### Screening films with (11-20) faces for a target ionisation energy

Among 14 films with (11-20) faces, the workflow seeks one with an ionisation energy within 0.090 eV of 6.520 eV, calculating the ionisation energy with HSE06@PBE in GPAW for one candidate at a time. The structures were relaxed beforehand with PBE.

From earlier calculations, the candidates have the following values of band gap:

| candidate | crystal structure | film | band gap (eV) |
|---|---|---|---|
| AlGaInP3(11-20) | P3m1 | 8.0 Å | 2.09 |
| CaIF(11-20) | P6_3/mmc | 11.0 Å | 4.72 |
| ZnCdO2(11-20) | P3m1 | 3.4 Å | 2.92 |
| CaBe2CS(11-20) | P3m1 | 5.1 Å | 2.05 |
| CaHfO2F2(11-20) | R3m | 7.4 Å | 5.71 |
| Y2Te2O(11-20) | P-6m2 | 4.0 Å | 1.68 |
| GaAlP2(11-20) | R3m | 7.8 Å | 2.06 |
| Al2InAs3(11-20) | P3m1 | 8.3 Å | 1.83 |
| AlGa2Sb3(11-20) | P3m1 | 6.6 Å | 0.59 |
| BeCdHgTe3(11-20) | P3m1 | 6.7 Å | 1.98 |
| Zn6Cd2TeS7(11-20) | – | 8 Å, Te at the surface | 3.20 |
| LaAgO2(11-20) | R-3m | 3.8 Å | 4.05 |
| Al2CO(11-20) | P-6m2 | 6.9 Å | 3.23 |
| AlIn2AsP2(11-20) | P3m1 | 10.4 Å | 1.72 |

The choice is guided by earlier results for films with (11-20) faces: a larger band gap there mostly comes with a higher ionisation energy.

Starting with Al2CO(11-20), the result is 5.861 eV. Since the value is too low, the next candidate is LaAgO2(11-20), whose band gap is larger (4.05 eV). Result: 5.755 eV. Against the rule of thumb, LaAgO2(11-20) moved the result away from the target. Band gap alone does not decide, and the search goes on. Next, with a larger band gap: CaIF(11-20) (4.72 eV), giving 6.552 eV. This crystal is the one sought, and the search ends.